From 10 crystals of three elements, find one with a minimum direct gap of 5.55 eV, to within 0.20 eV. Candidates are calculated singly with B3LYP in VASP. The crystal structures were relaxed beforehand with another method, PBEsol.

Each candidate's mean atomic mass is listed here:

<table>
<tr><th>candidate</th><th>structure</th><th>mean atomic mass (u)</th></tr>
<tr><td>ScH3O3</td><td>P6_3/m</td><td>13.7</td></tr>
<tr><td>ZnSnO3</td><td>R-3</td><td>46.4</td></tr>
<tr><td>HfTiO4</td><td>Pmmn</td><td>48.4</td></tr>
<tr><td>CsBrF</td><td>I4/mmm</td><td>77.3</td></tr>
<tr><td>Hg3Te2Se</td><td>I-4m2</td><td>156.0</td></tr>
<tr><td>Cd5Se2S3</td><td>R3m</td><td>81.6</td></tr>
<tr><td>Mg2GeO4</td><td>I-42d</td><td>26.5</td></tr>
<tr><td>Ta3Al3N8</td><td>Pm</td><td>52.6</td></tr>
<tr><td>Ba3PbO</td><td>Pm-3m</td><td>127.0</td></tr>
<tr><td>K4ZnP2</td><td>R-3m</td><td>40.5</td></tr>
</table>

Since earlier results for crystals of three elements mostly pair a higher mean atomic mass with a smaller minimum direct gap, this trend directs the search.

1. First comes Hg3Te2Se. Its minimum direct gap is 0.24 eV.
2. To bring the value up, K4ZnP2 is taken next, since its mean atomic mass is lower (40.5 u). The result is 2.21 eV.
3. That is too low, so a crystal with a lower mean atomic mass comes next: ScH3O3, with a mean atomic mass of 13.7 u. It gives 6.56 eV.
4. From the last two results, a linear estimate points to a mean atomic mass of about 19.9 u. Of the remaining crystals, Mg2GeO4, at 26.5 u, is nearest. It gives 5.49 eV.

That matches the target of 5.55 eV, and the search stops after four runs.